# Searching crystals of space group C2/m that contain hydrogen for a set density

We searched 9 crystals of space group C2/m that contain hydrogen for a density of 16.07 g/cm³ within 0.30 g/cm³, running PET-OMAD-S in UPET on one candidate at a time. The mean atomic mass was already known for each candidate and is listed below.

```
candidate  mean atomic mass (u)
CaHfH6                    28.08
BaHfH6                    40.23
V2H                       34.30
Cu2H                      42.70
Li2HF                      8.47
Ta2H                     120.97
Li6H5F                     5.47
HfPbH6                    48.97
Na3HF2                    18.00
```

The choice was guided by earlier results for crystals of space group C2/m that contain hydrogen: a higher mean atomic mass mostly went with a higher density. The search began with CaHfH6, at 6.08 g/cm³. This was too low, so the next candidate had a higher mean atomic mass: HfPbH6, at 48.97 u. It gave 9.47 g/cm³. The value fell short of the target, so we moved to a higher mean atomic mass and took Ta2H (120.97 u), which gave 16.12 g/cm³. This was the crystal the search had been looking for, found after three runs.